For GeSnN2 (Ima2), we look for the share of Ge replaced by Hf that gives a density of 8.0 g/cm³ within 0.1 g/cm³, using LDA calculations in VASP. Runs are possible only at 0, 25, 50, 75 and 100 %, and the search therefore stays within this set.

We start at 100 % and obtain 8.3 g/cm³. An extreme setting opens the search, and its result exceeds the target. The remaining candidates therefore all lie on one side. The protocol now runs 50 % and records 7.7 g/cm³. A straight line through the last two runs reaches the target at about 75 %. The nearest available setting is 75 %, and it gives 8.0 g/cm³. With this result inside the tolerance around the target of 8.0 g/cm³, the search concludes after three runs.